**Ta4V6SiGe (P-3m1): setting the mean nearest-neighbour distance by biaxial strain in the (0001) plane**

For Ta4V6SiGe (P-3m1), the mean nearest-neighbour distance depends on biaxial strain in the (0001) plane. Which value gives 2.55 Å, within 0.01 Å? PBEsol calculations in VASP decide. Only a limited set of settings is available. It consists of -1, 0, +1 and +2 %.

Run one is at 0 %. It yields 2.57 Å. We know that stretching a crystal usually moves its atoms apart. The current value is too high. This points to −1 % as the next setting. The result is 2.55 Å. That is close enough to 2.55 Å. The search stops after two runs.